### Identifying a crystal with a prescribed maximum zone-centre phonon frequency without LO shift among crystals of space group R3m that contain sulfur

The question considered here is which of 16 crystals of space group R3m that contain sulfur reaches a maximum zone-centre phonon frequency without LO shift of 261.9 cm⁻¹ to within 10.0 cm⁻¹. Calculations in VASP with PBE+D3(BJ) address it, candidate by candidate.

Earlier calculations provide the volume per atom for every candidate. These values are collected below.

| candidate | volume per atom (Å³) |
|---|---|
| La4Te3S3 | 32.293 |
| As2Te2S | 24.049 |
| Bi2Te2S | 30.538 |
| GaS | 21.391 |
| In2SeS | 27.690 |
| LiBS2 | 14.636 |
| InSbS3 | 22.857 |
| CdSnS2 | 26.868 |
| MoS2 | 17.169 |
| GaSbTe2S | 25.549 |
| PtTeS | 20.514 |
| SbAsTe2S | 26.471 |
| Bi2TeSeS | 28.959 |
| WMoSe2S2 | 18.506 |
| Al4TeSe2S | 25.097 |
| GaInS2 | 23.635 |

In selecting candidates, use is made of the observation, based on earlier results for crystals of space group R3m that contain sulfur, that a larger volume per atom is mostly associated with a lower maximum zone-centre phonon frequency without LO shift. The first candidate is MoS2, with a maximum zone-centre phonon frequency without LO shift of 463.1 cm⁻¹. The result is above the target, which points to a crystal with a larger volume per atom. For InSbS3, with a volume per atom of 22.857 Å³, the value obtained is 289.3 cm⁻¹. A linear estimate from the last two results puts the target near a volume per atom of 23.754 Å³. The closest remaining candidate is GaInS2 (23.635 Å³), which yields 323.2 cm⁻¹. The result for GaInS2 moved away from the target, contrary to the rule of thumb, which shows that the volume per atom is not the only factor. Since the result exceeds the target, the next candidate is chosen with a larger volume per atom. This is Al4TeSe2S, with a volume per atom of 25.097 Å³, and its calculation yields 460.3 cm⁻¹. With Al4TeSe2S, the result diverged from the target in spite of the rule of thumb, which suggests that more than the volume per atom is involved. Since the result exceeds the target, the next candidate is chosen with a larger volume per atom. This is Bi2TeSeS, with a volume per atom of 28.959 Å³, and its calculation yields 204.5 cm⁻¹. A straight line through the last two results places the target at a volume per atom of about 28.092 Å³. Of the remaining candidates, In2SeS comes nearest, with 27.690 Å³, and it gives 263.8 cm⁻¹. This crystal is therefore the one that was sought, and the search ends after six runs.